Which of 14 crystals that contain lead has a volume per atom of 15.68 Å³, within 0.20 Å³? The volume per atom is calculated for one candidate at a time with PBE+U in VASP 6.6.1.

Below, each candidate is listed with its mean atomic mass, which is known beforehand.

| candidate | structure | mean atomic mass (u) |
|---|---|---|
| LiFePbF6 | P-31c | 43 |
| Fe2Pb3O8 | C2 | 66 |
| Cr3SnPbO9 | Cc | 45 |
| Mn3Cr4PbO12 | Im-3 | 39 |
| FeAgPbF6 | P-31c | 54 |
| BaGd2PbO5 | P4/mbm | 82 |
| Mn3Pb2O8 | R-3m | 54 |
| BaFe4PbO8 | Imm2 | 50 |
| EuSiPbO4 | P2_12_12_1 | 64 |
| MnPbCO4 | Pnma | 48 |
| Eu2DyIn3Pb2 | Cmcm | 153 |
| V2SnPbO7 | Ima2 | 49 |
| HfMnPb2O6 | P4mm | 74 |
| BaPbO3 | cubic perovskite | 79 |

Earlier results for crystals that contain lead show that those with a higher mean atomic mass mostly have a larger volume per atom. This guides the choice of the next candidate.

Starting with FeAgPbF6, the volume per atom comes out at 16.61 Å³.

To bring the value down, a crystal with a lower mean atomic mass is chosen: MnPbCO4, at 48 u. It gives 14.49 Å³.

Too low, so BaFe4PbO8 is tried next, with a higher mean atomic mass of 50 u. Its result is 15.70 Å³.

Since the value is within the tolerance, this crystal is the answer, and no further crystals need to be checked.